## The refractive index of crystals that contain potassium: looking for a match

The task is to find, among 10 crystals that contain potassium, one whose refractive index equals 1.5 to within 0.1. Candidates are calculated one after another with PBEsol, using VASP. The following table gives the band gap for every candidate, taken from earlier calculations.

| candidate | structure | band gap (eV) |
|---|---|---|
| CsKMg2F6 | Fm-3m | 6.697 |
| KNbO3 | R-3 | 3.955 |
| KTaO3 | cubic perovskite | 2.081 |
| RbKGeF6 | P3m1 | 6.022 |
| K2TeCl6 | Fm-3m | 2.388 |
| K7LiS4 | P-43m | 2.307 |
| KAg3Br4 | Pm-3m | 0.639 |
| KLaTi2O6 | I-42m | 1.950 |
| K2CaH4 | I4/mmm | 3.204 |
| KNaZrN2 | P-4m2 | 1.465 |

For crystals that contain potassium, earlier work suggests a general tendency: where the band gap is larger, the refractive index is mostly lower. The search makes use of this.

1. Beginning with K2TeCl6, the refractive index is found to be 1.9.
2. Since the value is too high, the next candidate should have a larger band gap. KNbO3, with 3.955 eV, gives 2.0.
3. Contrary to expectation, KNbO3 lies further from the target. The band gap alone does not decide the outcome, and the search goes on. With the value above the target, CsKMg2F6 is chosen for its larger band gap of 6.697 eV. Its result is 1.5.

With this value close to 1.5, the search has found its crystal after three runs.